A target work function among films with (11-20) faces that contain silver

The search covers 9 films with (11-20) faces that contain silver and looks for a work function of 4.41 eV, allowing 0.03 eV. Candidates are calculated singly with PBEsol, using the unnamed plane-wave code.

Each candidate's mean nearest-neighbour distance has been calculated before, and the table below summarizes these results.

| candidate | crystal structure | film | mean nearest-neighbour distance (Å) |
|---|---|---|---|
| AgSnBi(11-20) | R-3m | 9.0 Å | 2.82 |
| Y4InAgHg2(11-20) | R-3m | 5.2 Å | 3.01 |
| Cu4Ag3Pt(11-20) | R3m | 5.4 Å | 2.53 |
| CoAg(11-20) | WC type | 6.7 Å | 2.44 |
| Ag2Pd7(11-20) | P-31m | 9.6 Å | 2.69 |
| In2AgAuO4(11-20) | P-6m2 | 8.2 Å | 2.06 |
| Mg2Al21Ag5(11-20) | – | 10 Å, Mg at the surface | 2.74 |
| ThAg2(11-20) | P6/mmm | 7.2 Å | 2.91 |
| Al3Cu3Ag(11-20) | R3m | 6.9 Å | 2.54 |

Since, among films with (11-20) faces that contain silver, the work function has mostly been smaller where the mean nearest-neighbour distance is larger, the workflow takes this into account when choosing the next candidate.

For Al3Cu3Ag(11-20), the first crystal calculated, the work function is 4.26 eV.

The result falls short of the target, so the search moves to CoAg(11-20), whose mean nearest-neighbour distance of 2.44 Å is smaller. It gives 4.40 eV.

With this value the crystal meets the requirement, and no further candidates need to be calculated.